Controlling the mean nearest-neighbour distance of Cu (fcc) with the thickness of a film with (110) faces: a worked exercise

The task is to find the thickness of a film with (110) faces that brings the mean nearest-neighbour distance of Cu (fcc) to 2.5365 Å, within 0.0030 Å. Each run is a calculation with PBE in GPAW. Runs are possible only at the settings 3.9, 9, 14.2 and 19.3 Å.

Start with a run at 14.2 Å. This gives 2.5291 Å. The result is below the target. To learn which way the value moves, we run at 9 Å. This gives 2.5082 Å. Going that way made things worse. So we go the other way, to 19.3 Å, and obtain 2.5384 Å. The tolerance is met. The search took three runs.

The next table summarizes the runs described so far. They are listed in the order in which they were carried out.

```
thickness (Å)  mean nearest-neighbour distance (Å)
14.2                                        2.5291
9                                           2.5082
19.3                                        2.5384
```